This search determined the biaxial strain in the (0001) plane at which the volume per atom of HfSeS (P-3m1) equalled 24.81 Å³ within 0.08 Å³, using r2SCAN+rVV10 in the unnamed plane-wave code. Only the settings -1.5, 0, +1.5 and +3 % were open to calculation.

The run at 0 % came first and gave 23.77 Å³. It was known that stretching a crystal usually gives it more volume. As the value was too low, +3 % was chosen next, and it gave 24.85 Å³. The target of 24.81 Å³ was thereby met within the tolerance, and the search ended after two runs. An interpolation between the runs gave about +2.89 % as the setting for exactly 24.81 Å³.